Among 10 crystals of two elements, we look for one with a volume per atom of 34.02 Å³ ± 0.90 Å³. Candidates are calculated one by one with PBE in the unnamed plane-wave code. Known beforehand is the mean atomic mass of every candidate:

```
candidate   structure  mean atomic mass (u)
RbAl3           Fm-3m                  41.6
ReBi3      Cu3Au type                 203.3
Ba2S             Cmmm                 102.2
Ca3Bi          P6/mmm                  82.3
Te2Se           Pn-3m                 111.4
MoTe2            C2/m                 117.0
Zn2Ga          I4/mmm                  66.8
Mo3C       Cu3Au type                  75.0
Si2Br            R-3m                  45.4
Al3P2           P-3m1                  28.6
```

Guide: among crystals of two elements, earlier results link a higher mean atomic mass with a larger volume per atom in most cases.

1. Starting with Ba2S, the calculation gives 39.29 Å³.
2. To lower the result, the next crystal has a lower mean atomic mass: Zn2Ga, 66.8 u, giving 16.74 Å³.
3. Linear estimate from the last two results: mean atomic mass about 93.9 u. The nearest remaining candidate, Ca3Bi at 82.3 u, gives 34.40 Å³.

This is the crystal sought, and the search stops here after three runs.